## Finding the pressure for a set lattice parameter c in LaClO (P4/nmm)

The search varies the pressure until the lattice parameter c of LaClO (P4/nmm) matches 6.946 Å within 0.009 Å, using PET-MAD-S 1.6 in UPET 0.3.1. Only the settings 0, 1.5, 3 and 4.5 GPa are available for this search.

The search begins at 3 GPa, which yields 6.890 Å. So far the result is too low, and pressure usually shortens the lattice parameters. The next run therefore uses 0 GPa and yields 7.027 Å. By a linear estimate from the last two runs, the target lies at about 1.8 GPa. At the nearest setting, 1.5 GPa, the result is 6.950 Å. The value falls within the tolerance of the target, which ends the search.